Identifying a crystal with a given surface energy among films that contain indium

Among 15 films that contain indium, we look for a surface energy of 0.47 J/m², allowing a tolerance of 0.03 J/m². The surface energy is computed with MACE-MPA-0 in MACE 0.3.16, one candidate at a time.

Values of the mean nearest-neighbour distance are already available for all candidates from earlier calculations and are summarized in the following table.

```
candidate         crystal structure    film  mean nearest-neighbour distance (Å)
InPd(110)                 CsCl type   6.9 Å                                2.805
GaInN2(11-20)                  P3m1   8.4 Å                                1.977
GaIn2Sb3(010)                  Imm2   6.9 Å                                2.747
Ga5InP6(010)                     Cm   5.8 Å                                2.364
Sc3InN4(010)                   C2/m   6.4 Å                                2.090
LiIn4Cu(100)                   I422  10.1 Å                                2.765
Ga2In3As5(11-20)                R3m   6.3 Å                                2.536
InBP2(11-20)                   P3m1   7.3 Å                                2.089
AlInCu2O4(11-20)              P-3m1   7.8 Å                                1.892
AlInO3(001)                    C2/m   5.9 Å                                1.843
In2O3(001)                     C2/m  19.8 Å                                2.142
ScAl2InN4(110)                 Imma  10.8 Å                                2.083
Li3In(110)                    Fm-3m   4.7 Å                                2.875
ZnIn2Se4(101)                 I-42m  15.7 Å                                2.521
GaInAs2(11-20)                 P3m1   4.2 Å                                2.492
```

Earlier results for films that contain indium show that those with a larger mean nearest-neighbour distance mostly have a lower surface energy. This tendency guides the choice among the candidates.

A first calculation for AlInCu2O4(11-20) yields 0.71 J/m².

The value exceeds the target, so we turn to a larger mean nearest-neighbour distance and calculate ScAl2InN4(110) (2.083 Å), which yields 0.85 J/m².

Against the expected trend, ScAl2InN4(110) moves the result away from the target, which shows that the mean nearest-neighbour distance is not all that counts. We continue the search. Since the result is too high, the next candidate should have a larger mean nearest-neighbour distance. We choose Ga5InP6(010), with 2.364 Å, and obtain 0.69 J/m².

The last two results define a straight line that reaches the target at a mean nearest-neighbour distance of about 2.750 Å. The nearest candidate still available is GaIn2Sb3(010), with 2.747 Å, and its result is 0.40 J/m².

The result lies below the target. Moving to a smaller mean nearest-neighbour distance, we calculate Ga2In3As5(11-20) (mean nearest-neighbour distance 2.536 Å) and find 0.48 J/m².

With this result, the crystal sought has been found, after five runs in total.